Using MACE-MPA-0 in MACE 0.3.16, we calculate the in-plane stress of Co4Si3Ge (R3) at several values of the biaxial strain in the (0001) plane until it reaches -4.6 GPa, within 0.4 GPa. Here the available settings are -1, -0.5, +0.5 and +1 %, and results exist for no others.

We begin at +0.5 % and obtain 2.1 GPa.

We know that more stretching needs more tensile stress. With the value so far too high, this tells us to continue with -1 %, and that run yields -4.5 GPa.

This meets the target of -4.6 GPa within the tolerance, which ends the search.